This search asks which share of Ge replaced by C gives Si5Ge6Pb (Cm) a lattice parameter a of 16.3921 Å, to within 0.1000 Å. Each step is a PET-MAD-S 1.6 calculation in UPET. Only the settings 0, 33.3, 50, 83.3 and 100 % are available for calculation.

The first run, at 50 %, gives 16.1428 Å. That is too low, and one run does not show which way to go, so we try 0 %. It gives 17.5396 Å. A straight line through the last two runs reaches the target at about 41 %. The nearest available setting is 33.3 %, and it gives 16.4593 Å. This one is within the tolerance, and the search finishes.